The task is to find the pressure at which TlCu2Te2 (I4/mmm) has a lattice parameter c of 15.48 Å, to within 0.02 Å. The lattice parameter c is calculated with PBE in GPAW. Runs are possible at 0, 1, 2 and 3 GPa and at no other setting.

The first run, at 0 GPa, gives 15.65 Å.

It is known that pressure usually shortens the lattice parameters. Since the value so far is too high, this points the search toward 1 GPa, and that setting gives 15.47 Å.

No more runs are needed, since this result is within the tolerance of the target.

If we interpolate between the runs, exactly 15.48 Å corresponds to about 0.94 GPa.